### Matching a desired elastic constant C11 within crystals of space group R-3m

The aim is to find, among 12 crystals of space group R-3m, a crystal whose elastic constant C11 is 68 GPa within 10 GPa. Each candidate is calculated in turn with rev-vdW-DF2 in CP2K.

We list the formation energy of the candidates in the table below. The values are taken from earlier calculations.

```
candidate,formation energy (eV/atom)
ScInN2,-0.9912
ScGaN2,-1.1500
YAlN2,-1.4893
Sc2Te2Se,-1.4715
YGaN2,-0.9750
Ge2SeS,-0.3503
SrAs2C,0.2170
CaHfAs2,-1.1973
Bi2TeS2,-0.3480
Ga2Te2Se,-0.2912
CsSr4,0.0615
Hf3TiTe8,-0.8229
```

The choice of candidates is guided by earlier results for crystals of space group R-3m. In these, the elastic constant C11 is mostly lower when the formation energy is higher.

The first calculation, for ScInN2, gives 368 GPa.

Since the value is too high, SrAs2C is taken next for its higher formation energy of 0.2170 eV/atom. The result is 27 GPa.

Drawing a straight line through the last two results gives a formation energy near 0.0717 eV/atom. CsSr4, with a formation energy of 0.0615 eV/atom, is the nearest candidate left and yields 18 GPa.

CsSr4 does not follow the rule of thumb, as its result moved away from the target. Other factors besides the formation energy play a role. Since the value is too low, Ga2Te2Se is taken next for its lower formation energy of −0.2912 eV/atom. The result is 72 GPa.

The crystal therefore meets the target. No further candidates were examined.